## Finding the share of O replaced by Se that gives SnO2 (rutile) the wanted maximum gap near the Fermi level

For SnO2 (rutile), we look for the share of O replaced by Se at which the maximum gap near the Fermi level comes to 4.447 eV, allowing 0.100 eV either way. We use DD-RSH-CAM+SOC in the unnamed plane-wave code for each calculation. The crystal structures themselves come from an earlier relaxation with HSE06, a separate method. Only the settings 0, 3.12, 6.25 and 12.5 % can be used for the runs, so we have to pick from this list.

We start at 12.5 % and get 1.589 eV.

Here is what we know so far: the first run used the end of the range, and its value is too low. The remaining settings all lie on one side of it. Trying 6.25 % next, we get 2.514 eV.

That was the right direction, but we are still short of the target. Going on to 3.12 % gives 2.728 eV.

We moved in the right direction, but not far enough yet. The next run is at 0 %, and it gives 4.403 eV.

We have hit the target of 4.447 eV closely enough, so no more runs are needed. In total the search took four runs.